### Exercise: finding a target elastic constant C11 among crystals that contain hafnium

In this exercise, the elastic constant C11 of 10 crystals that contain hafnium is calculated one candidate at a time, using PET-OMat-S in UPET 0.3.1, until one comes within 10.00 GPa of 332.44 GPa.

Earlier calculations give the formation energy of each candidate, as listed in the table below.

| candidate | structure | formation energy (eV/atom) |
|---|---|---|
| Hf2TaSiC2 | P3m1 | -0.813 |
| Hf2Ti3C2N3 | R3m | -1.434 |
| HfTi4CN4 | R3m | -1.611 |
| Zr3HfAl4N8 | P-3m1 | -1.199 |
| ZrHfGa6 | I4mm | -0.418 |
| HfTaSiC | R3m | -0.580 |
| SrHfSb2Te2 | P4mm | -0.731 |
| Hf3Sn3N8 | R3 | -0.623 |
| HfAlCu | half-Heusler | -0.258 |
| HfFePdSi2 | I-4m2 | -0.609 |

Previous work on crystals that contain hafnium shows that a higher formation energy mostly comes with a lower elastic constant C11, which gives us a sensible order in which to try the candidates.

We start with Hf3Sn3N8. Its elastic constant C11 is calculated to be 189.74 GPa. Since the value is too low, we try Zr3HfAl4N8, whose formation energy is lower at -1.199 eV/atom. The result is 464.75 GPa. From a straight line through the two most recent results, we need a formation energy of about -0.922 eV/atom. Hf2TaSiC2, with -0.813 eV/atom, is the closest of the remaining candidates and gives 338.60 GPa. That is within the tolerance, so the search ends here after three runs.